Our goal is a crystal with a formation energy of -2.40 eV/atom, within 0.09 eV/atom, among 11 crystals of three elements. With LDA in SIESTA, we calculate one candidate at a time until we find one.

For every candidate the volume per atom is known from earlier calculations, and the table below summarises these values.

```
candidate	structure	volume per atom (Å³)
Al2Cd3O6	R3m	12.14
GeSnSe4	P2/m	23.10
AlInO3	R32	10.38
TiNbSi4	F222	13.86
TaCuO3	R-3c	10.63
Zn2PBr	P3m1	22.28
CaMg14Ta	P-6m2	21.62
TaV3C4	P-6m2	10.90
Pb2SeS3	Fmm2	23.54
Ga4InSb5	Cm	29.23
MgSn3O4	P4mm	16.62
```

Since earlier results for crystals of three elements show that those with a larger volume per atom mostly have a higher formation energy, we let the volume per atom guide our choice.

The first candidate is Ga4InSb5, and the calculation gives -0.11 eV/atom. The result lies above the target. Following the rule of thumb, we pick a crystal whose volume per atom is smaller, namely TiNbSi4 (13.86 Å³), and obtain -0.68 eV/atom. Since we are above the target, the next candidate should have a smaller volume per atom. We choose AlInO3, whose volume per atom is 10.38 Å³, and get -2.62 eV/atom. A straight line through the last two results puts the target at a volume per atom of about 10.77 Å³. Nearest remaining: TaV3C4 (10.90 Å³), which gives -0.38 eV/atom. Too high. A crystal with a smaller volume per atom should bring us closer, so we try TaCuO3 with 10.63 Å³, which gives -2.43 eV/atom. With this result the search is over, because this crystal is the one being sought.